The question was which biaxial strain in the (001) plane brings the minimum direct gap of KMgH3 (cubic perovskite) to 5.81 eV, give or take 0.02 eV. I answered it with HSEsol runs in VASP 6.6.1. The structures were relaxed first, with PBEsol. These calculations used them as they were. Keep in mind that the settings are limited to -0.75, 0, +0.75 and +1.5 %.

The first run, at 0 %, gave 5.84 eV.

That was above the target, and one run can't show the direction. A second run at +0.75 % gave 5.76 eV. No setting hits the target. 0 % and +0.75 % sit next to each other, and 5.81 eV falls between their results. Neither is close enough. The best is 0 % at 5.84 eV. Linear interpolation puts the target at about +0.28 %.